At what share of S replaced by Se does the lattice parameter a of CdS (zinc blende) reach 6.0426 Å, to within 0.0100 Å? We answer this with calculations using revPBE in GPAW 26.7.0. The runs are restricted to 0, 25, 50, 75 and 100 %, and no other settings can be used.

The first calculation is made at 50 % and gives 6.1083 Å. That value is too high, but a single run does not show in which direction to move. A second run at 25 % gives 6.0402 Å.

The target of 6.0426 Å is met within the tolerance, and the search ends here. Interpolated between the runs, the value of exactly 6.0426 Å lies at about 25.9 %.